For ZrHfO4 (R-3m), find the pressure that gives a volume per atom of 10.747 Å³, to within 0.020 Å³. You compute each setting with PET-OMat-S in UPET. Only the settings 0, 2, 4, 6 and 8 GPa are available for runs.

The first run, at 0 GPa, gives 11.019 Å³.

The current value is too high. From physics we know that pressure lowers the volume per atom, so 4 GPa is the sensible next choice. It yields 10.842 Å³.

The last two runs, joined by a straight line, suggest about 6.1 GPa. The closest available choice is 6 GPa, and it yields 10.760 Å³.

With this result the search is complete.